The search is for a crystal among 10 crystals that contain zinc whose heat capacity at 300 K is 20.69 J/(K·mol of atoms) within 0.08 J/(K·mol of atoms). Calculations with PET-OMAD-S in UPET are done for one candidate at a time.

Values of mean atomic mass are known in advance for all candidates and are shown below.

```
candidate           mean atomic mass (u)
YZn5 (P6/mmm)                       69.3
MgZnSe2 (Cm)                        61.9
ZnHgS2 (P3m1)                       82.5
Li2ZnCdAs2 (P-4m2)                  56.9
ZnBeS2 (P3m1)                       34.6
Mg2ZnTe3 (I-4m2)                    82.8
ZnCd2HgSe4 (P-4m2)                 100.8
ZnAlInSe4 (I-4)                     74.7
ZnSiAs2 (I-42d)                     60.8
MgZnAg2 (Heusler)                   76.4
```

Previous results on crystals that contain zinc were used as a guide. For these, a higher mean atomic mass has mostly been accompanied by a higher heat capacity at 300 K.

Li2ZnCdAs2 was calculated first and gives 23.61 J/(K·mol of atoms).

The value is too high. A candidate with a lower mean atomic mass, ZnBeS2 at 34.6 u, was calculated next and yields 20.70 J/(K·mol of atoms).

With the target of 20.69 J/(K·mol of atoms) matched within tolerance, the search ends at this crystal after two runs.